For HfSiC2 (P6_3mc), the strain along [11-20] under uniaxial stress is sought at which the band gap equals 0.86 eV, within 0.02 eV. Calculations with optB88-vdW, carried out in VASP 6.6.1, provide the answer. Structural relaxation preceded these calculations and was carried out with PBEsol. The available settings are restricted to -3, -1.5, 0, +1.5 and +3 %, and no intermediate values can be computed.

A first calculation at 0 % yields 1.09 eV. The result lies above the target. To establish which way to move, a second run is made at −3 %, yielding 0.87 eV. This result agrees with the target of 0.86 eV within the tolerance, and the search ends after two runs.